The goal is to find, among 8 films with (10-10) faces that contain tellurium, a crystal with a minimum direct gap of 0.868 eV. A deviation of 0.060 eV is accepted. The minimum direct gap of each candidate is computed separately with r2SCAN in VASP.

The table below gives the mean nearest-neighbour distance of each candidate, taken from earlier calculations.

```
candidate           crystal structure    film  mean nearest-neighbour distance (Å)
ZnTe(10-10)                    P6_3mc  11.1 Å                                 2.58
Mg3Zn2CdTe6(10-10)               P31m  13.4 Å                                 2.68
Cd3TeSe2(10-10)                P6_3mc   7.6 Å                                 2.64
HgTe(10-10)                  wurtzite  12.0 Å                                 2.80
CdTe(10-10)                  wurtzite  15.9 Å                                 2.80
NaLaTe2(10-10)                   R-3m   5.3 Å                                 3.05
MgTe(10-10)                    P6_422   6.5 Å                                 2.70
Pb6Te5Se(10-10)                 P-3m1   7.8 Å                                 3.01
```

Earlier results indicate a rule for films with (10-10) faces that contain tellurium. Those with a larger mean nearest-neighbour distance mostly show a smaller minimum direct gap. The search relies on this rule.

1. First, CdTe(10-10) is calculated. The result is 1.553 eV.
2. Too high, so we move to a larger mean nearest-neighbour distance. The candidate is Pb6Te5Se(10-10), at 3.01 Å. The calculation yields 0.885 eV.

This matches the target of 0.868 eV within the tolerance. It is the crystal that was sought.